Using VASP and PBEsol, a series of runs was performed on CdH2O2 (single layer) to locate the biaxial strain in its plane at which its minimum optical phonon frequency equals 212.8 cm⁻¹ within 0.7 cm⁻¹. Results can be obtained at -2, -1, 0, +1 and +2 %, but not at intermediate or further settings.

At 0 %, the initial calculation yields 220.3 cm⁻¹. As the value exceeds the target and the direction is not yet known, the next run is placed at −2 %. It gives 225.5 cm⁻¹. According to a straight line through the last two values, the target should be met at roughly +2.9 %. The run at +2 %, the nearest setting available, gives 212.4 cm⁻¹. As this lies within the tolerance around the target value, 212.8 cm⁻¹, the search stops here after three runs.